The search looks among 12 antimony-doped crystals for one with a substitution energy of 3.860 eV, to within 0.100 eV. Candidates are calculated one after the other with r2SCAN+D3(BJ)-ATM in the unnamed plane-wave code. Earlier calculations provide the distance to the site's neighbours for all candidates, shown in the table.

```
candidate    crystal structure                                                               defect  mean distance to neighbours (Å)
PdBi2                   I4/mmm  Sb-doped, −1.2% biaxial strain in the (001) plane, cell of 27 atoms                            3.375
KZn2BBr2O3                 R32                                           Sb-doped, cell of 63 atoms                            2.223
Si2GeSnC2                 Imm2                                           Sb-doped, cell of 30 atoms                            2.114
MoS2                       R3m                                           Sb-doped, cell of 48 atoms                            2.724
Ca3Zn2Cu2P4              P-3m1                                           Sb-doped, cell of 33 atoms                            2.504
ZrGeTe4                 Cmc2_1                                           Sb-doped, cell of 36 atoms                            2.920
TiTe2                CdI2 type                                           Sb-doped, cell of 27 atoms                            2.933
Sr3Ti2O7                I4/mmm                                           Sb-doped, cell of 48 atoms                            1.957
Zn3Cd2Te2S3                R3m                                           Sb-doped, cell of 40 atoms                            2.617
WSi2                    P6_222                                           Sb-doped, cell of 27 atoms                            2.711
Sc4C3                    I-43d                                           Sb-doped, cell of 28 atoms                            2.636
Sn4As3P                  Pm-3m                                           Sb-doped, cell of 32 atoms                            2.846
```

Among antimony-doped crystals, a larger distance to the site's neighbours has mostly gone with a lower substitution energy in earlier results, and the search uses this as a guide.

The first candidate is Sb-doped Sc4C3, with a substitution energy of 2.598 eV. To bring the value up, a crystal with a smaller distance to the site's neighbours is chosen: Sb-doped Ca3Zn2Cu2P4, at 2.504 Å. It gives 1.078 eV. This step, to Sb-doped Ca3Zn2Cu2P4, went against the rule of thumb and away from the target. The distance to the site's neighbours is therefore not everything, and the search continues. Since the value is too low, the search turns to a smaller distance to the site's neighbours, choosing Sb-doped Sr3Ti2O7 (1.957 Å). It gives 6.543 eV. By a linear estimate from the last two results, the target lies near a distance to the site's neighbours of 2.226 Å. The closest remaining candidate is Sb-doped KZn2BBr2O3 (2.223 Å), which gives 3.872 eV. This is the crystal the search was looking for, found after four runs.